# Finding a target electron affinity among films that contain oxygen

Out of 14 films that contain oxygen, we want one whose electron affinity comes to 1.2 eV, with a tolerance of 0.1 eV. The electron affinity is computed with PBE in Quantum ESPRESSO, one candidate after another. Here are the band gaps of the candidates, all from earlier calculations.

```
candidate,crystal structure,film,band gap (eV)
Y2O3(0001),P-3m1,11.8 Å,4.10
CaSnO3(001),Pnma,8.4 Å,1.33
Cs2CuAgO2(010),C2/m,11.8 Å,0.96
TiO2(001),–,"9 Å, O at the surface",2.51
Sr2ZrHfO6(100),I4/m,11.6 Å,3.85
Li2ZrO3(010),C2/c,13.6 Å,2.92
HfSnO4(100),P2_1/m,11.3 Å,1.97
SiO2(100),rutile,16.9 Å,4.59
In2CO(11-20),R3m,3.7 Å,0.43
KClO3(100),Pnma,13.8 Å,5.35
TeO3(100),Pnma,10.6 Å,0.50
AlInCu2O4(11-20),P-3m1,6.2 Å,0.47
TiWO5(100),Pmn2_1,3.8 Å,2.70
La2O3(0001),P-3m1,6.2 Å,3.83
```

For films that contain oxygen, earlier results suggest that the band gap and the electron affinity move in opposite directions: a larger band gap mostly means a smaller electron affinity. The choice of candidate follows this rule. Our first candidate, Y2O3(0001), gives an electron affinity of 2.2 eV. Since the result is too high, the next candidate should have a larger band gap. We take SiO2(100) (4.59 eV) and get 3.9 eV. The result for SiO2(100) breaks the rule of thumb, a reminder that the band gap is not the only factor. The search continues. Since the result is too high, the next candidate should have a larger band gap. We take KClO3(100) (5.35 eV) and get 1.2 eV. That matches the target within the tolerance, and the search ends with this crystal.